The aim is to find the strain along [100] under uniaxial stress that brings the volume per atom of W3MoC4 (Imm2) to 10.30 Å³, within 0.01 Å³. Each run is a MACE-MPA-0 calculation in MACE 0.3.16. For reference, the available settings are -1.5, -0.75, 0, +0.75 and +1.5 %, and no others.

A first run is made at +1.5 %. The result is 10.33 Å³.

The current value is too high. From physics, stretching a crystal usually gives it more volume, so the search steps to +0.75 %. This gives 10.29 Å³.

With this, the target of 10.30 Å³ is reached within the tolerance, and no further runs are needed.